Candidates for a given electron affinity among films with (110) faces

Among 11 films with (110) faces, a crystal with an electron affinity of 4.341 eV, within 0.080 eV, is sought. Candidates are calculated one after the other with HSE06 in VASP 6.6.1. The structures used here had been relaxed beforehand with LDA.

Values of band gap from earlier calculations are given below for each candidate.

| candidate | crystal structure | film | band gap (eV) |
|---|---|---|---|
| CdTe(110) | zinc blende | 4.5 Å | 2.797 |
| ZnGeAs2(110) | – | 8 Å, As at the surface | 0.940 |
| Cs2NaScF6(110) | Fm-3m | 12.1 Å | 7.792 |
| ScInN2(110) | P4/mmm | 6.8 Å | 0.763 |
| CdO(110) | zinc blende | 3.5 Å | 2.203 |
| GaAs(110) | Pa-3 | 9.7 Å | 0.934 |
| In3Sb2As(110) | – | 14 Å, As at the surface | 1.080 |
| InCuTe2(110) | I-42d | 6.5 Å | 0.825 |
| LuYN2(110) | P4/mmm | 9.5 Å | 1.137 |
| ZnTe(110) | zinc blende | 4.2 Å | 3.331 |
| AlP(110) | zinc blende | 9.6 Å | 1.674 |

The selection is guided by a trend seen in earlier results for films with (110) faces: where the band gap is larger, the electron affinity is mostly smaller.

1. A first calculation was made for Cs2NaScF6(110), giving 1.447 eV.
2. The value is too low. The search moves to a smaller band gap. For AlP(110), with 1.674 eV, the result is 4.535 eV.
3. Drawing a straight line through the last two results gives a band gap of about 2.058 eV for the target. Among those left, CdO(110) (2.203 eV) is nearest, and it yielded 4.322 eV.

The target of 4.341 eV is met by this crystal, so the search is ended here.